Finding the strain along [100] under uniaxial stress that gives B2PN (Amm2) the wanted density

At what strain along [100] under uniaxial stress does the density of B2PN (Amm2) come to 2.60 g/cm³, within 0.01 g/cm³? This is settled by calculations with SIESTA using PBE+D3. Calculations are available only at -4.5, -3, -1.5 and 0 %, so the answer has to be drawn from these settings.

Starting at 0 %, one obtains 2.57 g/cm³. The result so far was too low, and since stretching a crystal usually lowers its density, the next run used −1.5 %, which gave 2.60 g/cm³. This value is within the tolerance of the target, so no further runs were needed, and the search was complete after two runs.